Finding the biaxial strain in the (001) plane for a target density in LaCN2Cl (P2_1/m)

Calculations with PBEsol in VASP 6.6.1 are used to find a suitable biaxial strain in the (001) plane for LaCN2Cl (P2_1/m). The target is a density of 4.43 g/cm³. The tolerance is 0.01 g/cm³. Calculations are restricted to the settings 0, +1.5, +3 and +4.5 %.

A first calculation is made at +4.5 %. It returns 4.35 g/cm³. The value so far is too low. Since stretching a crystal usually lowers its density, the next setting is taken from the side this points to. That setting is +1.5 %. It gives 4.51 g/cm³. The last two results define a straight line. This line meets the target at about +3.0 %. The next run uses the nearest setting, +3 %, and gives 4.43 g/cm³. This value lies within the tolerance. The search is complete after three runs.